### Finding the strain along [0001] under uniaxial stress that gives Al2O3 (R-3c) a chosen minimum optical phonon frequency

This section looks for the strain along [0001] under uniaxial stress at which Al2O3 (R-3c) has a minimum optical phonon frequency of 279.71 cm⁻¹. A deviation of 1.00 cm⁻¹ is allowed. The calculations use PBE in GPAW 26.7.0. The set of possible settings is 0, +0.8, +1.6 and +2.4 %, and no others can be run.

The first calculation is at 0 %. The result is 287.90 cm⁻¹. A value above the target at the end of the range leaves only one direction open. The run with +1.6 % comes next and gives 277.66 cm⁻¹. The target lies between the results at 0 % and +1.6 %. So the next run is at +0.8 %, between them. It gives 282.92 cm⁻¹. The target of 279.71 cm⁻¹ cannot be met with the available settings. It lies between the results of the neighbours +0.8 % and +1.6 %. Both results are outside the tolerance. The nearest is +1.6 %, at 277.66 cm⁻¹. The target would be reached at about +1.29 % on a straight line between them.

The table below lists all runs described above, in the order they were made.

| strain (%) | min. optical phonon at Γ (cm⁻¹) |
|---|---|
| 0 | 287.90 |
| 1.6 | 277.66 |
| 0.8 | 282.92 |